In this section I look among 12 crystals of the WC type for one whose minimum optical phonon frequency is 52.37 cm⁻¹, to within 10.00 cm⁻¹. Each candidate was calculated in turn with MACE-MPA-0, using MACE. The following table summarises the volume per atom of each candidate, taken from calculations carried out earlier.

| candidate | volume per atom (Å³) |
|---|---|
| MnNi | 11.0 |
| AgRu | 15.7 |
| ErLu | 29.8 |
| HfAl | 19.4 |
| FePd | 14.1 |
| TaP | 15.4 |
| AgPt | 16.5 |
| VN | 8.8 |
| TmSc | 27.3 |
| TiCu | 14.5 |
| TaCu | 15.2 |
| NbN | 10.9 |

Earlier results for crystals of the WC type show that those with a larger volume per atom mostly have a lower minimum optical phonon frequency. I use this to guide the choice of the next candidate. For MnNi, the first candidate, I obtain 152.27 cm⁻¹. The result is above the target. Moving to a larger volume per atom, I took AgRu, at 15.7 Å³, which gives 86.19 cm⁻¹. From the last two results, a linear estimate gives a volume per atom of about 18.1 Å³ for the target. The candidate left with the closest volume per atom is HfAl (19.4 Å³), and it gives 134.16 cm⁻¹. The result for HfAl moved away from the target, contrary to the rule of thumb, so the volume per atom is evidently not all that matters. I continue the search nonetheless. As the value is too high, I went on to TmSc, whose volume per atom of 27.3 Å³ is larger. The calculation gives 108.23 cm⁻¹. As the value is too high, I went on to ErLu, whose volume per atom of 29.8 Å³ is larger. The calculation gives 59.05 cm⁻¹. With this, I have found the crystal sought. The search took five runs.